# Finding the strain along [001] under uniaxial stress at which ScAlInN3 (Imm2) reaches a given minimum direct gap

I looked for the strain along [001] under uniaxial stress at which the minimum direct gap of ScAlInN3 (Imm2) comes to 2.147 eV, within 0.008 eV, using PBEsol in VASP 6.6.1. Runs are possible only at -1.5, -1, -0.5 and 0 %.

The first setting is 0 %. The result is 2.043 eV. With the first run at the limit of the range giving a value that was too low, every remaining setting lies on one side of it. Next in line was -1 %, which gave 2.125 eV. A straight line through the last two runs reaches the target at about -1.27 %. The nearest available setting is -1.5 %, which gives 2.166 eV. There is no setting that meets 2.147 eV within the tolerance. The results for the neighbouring settings -1.5 % and -1 % lie on either side of it, and neither is close enough. -1.5 % is the closer one, at 2.166 eV. Joining the two results with a straight line gives about -1.27 % for the target.